Of 17 crystals that contain ruthenium, the aim was to identify one with a formation energy of -0.544 eV/atom, to within 0.070 eV/atom. The formation energy was obtained with PBEsol in VASP, candidate by candidate.

Values of the mean nearest-neighbour distance for all candidates came from earlier calculations and are shown below.

```
candidate     structure  mean nearest-neighbour distance (Å)
TiRu2PbO6            R3                                 2.02
PdRu             P4/mmm                                 2.67
PtRu2              Immm                                 2.64
NiCuRu2            R-3m                                 2.55
Al4NiIr2Ru         Pmmm                                 2.55
Zr3Ru2MoSi3        Amm2                                 2.56
NiPtRu2            C2/m                                 2.59
Ru2Pb3            P-4c2                                 2.66
Ru5Mo3              R32                                 2.49
CoNiRu2           P-6m2                                 2.51
Ni2PdRu2Si10        R3m                                 2.37
Al3Cu2Ru5          P2/m                                 2.54
Ti2RuC         P6_3/mmc                                 2.24
Pd3RuSi3Ge           R3                                 2.51
HfRuPb2O6          C2/m                                 2.11
Al3NiCuRu          Amm2                                 2.46
Ti2Ta2NbRu5      P4/mmm                                 2.66
```

Previous results for crystals that contain ruthenium indicated that the mean nearest-neighbour distance and the formation energy mostly rose together, with a larger mean nearest-neighbour distance usually meaning a higher formation energy. This informed the selection.

The calculation for PtRu2, the first candidate, gave 0.005 eV/atom. The result was too high. A candidate with a smaller mean nearest-neighbour distance was therefore chosen, Ru5Mo3 at 2.49 Å, and it gave 0.130 eV/atom. Contrary to the rule of thumb, Ru5Mo3 moved the result away from the target. The mean nearest-neighbour distance evidently did not decide the outcome on its own, and the search went on. As the result lay above the target, Ti2RuC was taken next for its smaller mean nearest-neighbour distance of 2.24 Å, and it gave -0.610 eV/atom. The search therefore ended with this crystal, which came within the tolerance of the target.